The question is which share of I replaced by Br brings the mean nearest-neighbour distance of BiSeI (Pnma) to 2.861 Å, within 0.002 Å. It is answered by r2SCAN calculations carried out with VASP. Runs are available at 0, 25, 50, 75 and 100 % and at no intermediate or further settings.

The first run, at 0 %, gives 2.889 Å. The first run used a setting at one end of the available range, and the result was too high. Only settings on one side are therefore left, and 25 % was run next. It gave 2.875 Å. From the last two runs, a linear estimate gives roughly 50 %. The next run is therefore at 50 %, the nearest possible setting, and gives 2.860 Å. This is within the tolerance, so the search ends after three runs.

For reference, the runs described above are collected in the table below in the order in which they were made.

```
share replaced (%)  mean nearest-neighbour distance (Å)
0                                                 2.889
25                                                2.875
50                                                2.860
```